The goal is to find, among 11 crystals of three elements, one with a formation energy of -0.761 eV/atom to within 0.100 eV/atom. We compute the formation energy candidate by candidate, using PBEsol in VASP.

Each candidate comes with a known mean atomic mass:

| candidate | mean atomic mass (u) |
|---|---|
| TaWB2 (R-3m) | 97 |
| CdCuCl4 (I-4) | 53 |
| Na6Te5O (P31m) | 66 |
| InBSb2 (C222) | 92 |
| MgCdS2 (R3m) | 50 |
| Sc2AlN3 (I-4m2) | 26 |
| AlCu2Sn3 (Fmm2) | 85 |
| Sr3TiO5 (I4/mcm) | 43 |
| ScNbO4 (Pc) | 34 |
| Mn2FePd (P4/mmm) | 68 |
| Ti5Al10Co (P4mm) | 36 |

We can lean on earlier results here. For crystals of three elements, a higher mean atomic mass mostly comes with a higher formation energy.

Our first calculation is for Mn2FePd, which comes to 0.074 eV/atom. That is too high, so a crystal with a lower mean atomic mass comes next: MgCdS2, with a mean atomic mass of 50 u. It gives -1.014 eV/atom. Drawing a straight line through these two points, the target falls near a mean atomic mass of 54 u. Closest among the remaining crystals is CdCuCl4 (53 u), which gives -0.757 eV/atom. So the search is over, since this crystal is the one being looked for.